### Screening crystals of four elements for a target formation energy

Candidates come from a set of 10 crystals of four elements, and HSE06 calculations in VASP give the formation energy of each in turn until one reaches -3.48 eV/atom, within 0.10 eV/atom. From earlier calculations, the volume per atom of every candidate is already known:

```
candidate	structure	volume per atom (Å³)
Ba2TaBiO6	C2/m	15.7
Ba2HfTiO6	Fm-3m	13.4
Sr2HfTiO6	I4/m	12.7
In2Ag2TeSe3	C2	29.7
ZnSnAsP	P-4	24.1
Zn4SiSn3P8	C2	21.8
Ta3NbGa4O16	C2	10.6
ZnAlPSe	R3m	21.6
Li2ScInS4	P222_1	22.9
Cd4TeSeS2	Cm	28.7
```

For crystals of four elements, earlier results indicate that the volume per atom and the formation energy mostly rise together. The search therefore picks candidates by their volume per atom.

For the first candidate, ZnSnAsP, the calculation yields a formation energy of -0.26 eV/atom. Too high, so we turn to Sr2HfTiO6, whose volume per atom of 12.7 Å³ is smaller. It gives -3.43 eV/atom. This meets the target of -3.48 eV/atom, and the search stops after two runs.